The mean nearest-neighbour distance of TiTa2VC4 (P2/m) should come to 2.1552 Å (tolerance 0.0030 Å). The biaxial strain in the (010) plane is varied, and each setting is calculated with PBEsol in GPAW. Runs can be done only at -2, -1, 0, +1 and +2 %.

Beginning with +2 %, the value comes out at 2.1682 Å.

Stretching a crystal usually moves its atoms apart. With the value too high, that points to +1 % as the next setting. Result: 2.1626 Å.

Drawing a straight line through the two latest results points to roughly −0.3 %. At 0 %, the nearest setting, the value is 2.1537 Å.

That is within the tolerance of the target, so the search stops here.